The question here is at which pressure the lattice parameter c of TlReS4 (I4_1/amd) comes to 16.4189 Å, to within 0.0500 Å. Calculations with PBE in VASP 6.6.1 are used to find it. The settings open to us are limited to 0, 1, 2 and 3 GPa, so only these can be considered.

Our starting point is 2 GPa. There the result is 16.2645 Å.

We know that pressure usually shortens the lattice parameters. With the current value too low, this points to 1 GPa as the next setting, and the run there gives 16.5221 Å. Since the neighbouring settings 1 GPa and 2 GPa give results on either side of the target of 16.4189 Å, and both fall outside the tolerance, the search cannot succeed with the settings available. The nearer result belongs to 1 GPa, at 16.5221 Å. Linear interpolation between the two suggests a setting of about 1.4 GPa.